### A survey of films that contain oxygen for a target electron affinity

Which of 8 films that contain oxygen attains an electron affinity of 3.6 eV, within a tolerance of 0.1 eV? Candidates are calculated in turn, at the HSE03 level in VASP. The calculations start from structures that had been relaxed with r2SCAN.

From earlier work, the band gap is available for each of the candidates, and is collected in the following table.

<table>
<tr><th>candidate</th><th>crystal structure</th><th>film</th><th>band gap (eV)</th></tr>
<tr><td>ZrHfTi2O8(100)</td><td>Imm2</td><td>10.1 Å</td><td>3.0</td></tr>
<tr><td>BiVO4(001)</td><td>I4_1/a</td><td>8.7 Å</td><td>2.9</td></tr>
<tr><td>HfGeN2O(010)</td><td>Cc</td><td>12.3 Å</td><td>2.7</td></tr>
<tr><td>TiSiO4(010)</td><td>Cmmm</td><td>12.6 Å</td><td>2.3</td></tr>
<tr><td>Zn2AgBO4(100)</td><td>I-42m</td><td>11.8 Å</td><td>1.9</td></tr>
<tr><td>ScOF(010)</td><td>P2_1/c</td><td>7.7 Å</td><td>3.3</td></tr>
<tr><td>MgZnO2(11-20)</td><td>R3m</td><td>8.1 Å</td><td>3.2</td></tr>
<tr><td>ZnO(110)</td><td>rock salt</td><td>9.1 Å</td><td>1.3</td></tr>
</table>

Which candidate to try is decided with reference to films that contain oxygen, for which earlier work shows that a larger band gap is mostly accompanied by a smaller electron affinity.

For ZrHfTi2O8(100), the first crystal calculated, the electron affinity is 4.9 eV. To lower the result, a candidate with a larger band gap is needed, and ScOF(010) (3.3 eV) is calculated next, giving 1.2 eV. On a linear estimate from the last two results, the target corresponds to a band gap of roughly 3.1 eV. The closest remaining candidate is MgZnO2(11-20), at 3.2 eV, which yields 3.2 eV. No crystal meeting the target of 3.6 eV was found. On the basis of the results and of the rule by which candidates were chosen, its band gap ought to lie between 3.0 eV and 3.2 eV. None of the untried candidates falls there, and the closest result, that of MgZnO2(11-20), was 3.2 eV.